Setting the lattice parameter c of Pt2Se3S (P3m1) through control of share of Se replaced by Te

For Pt2Se3S (P3m1), the share of Se replaced by Te is sought at which the lattice parameter c comes to 9.6245 Å, with a tolerance of 0.0050 Å. Each run uses PBE+D3(BJ) as implemented in VASP 6.6.1. The available runs are restricted to the settings 0, 33.3, 66.7 and 100 %.

The first run, at 33.3 %, gives 9.6151 Å.

This is below the target, and a single run does not show in which direction to move. A second run is therefore made at 66.7 %. It gives 9.6277 Å.

With this result the target of 9.6245 Å is met within the tolerance, and the search ends.

Interpolation between the runs places exactly 9.6245 Å at about 58.2 %.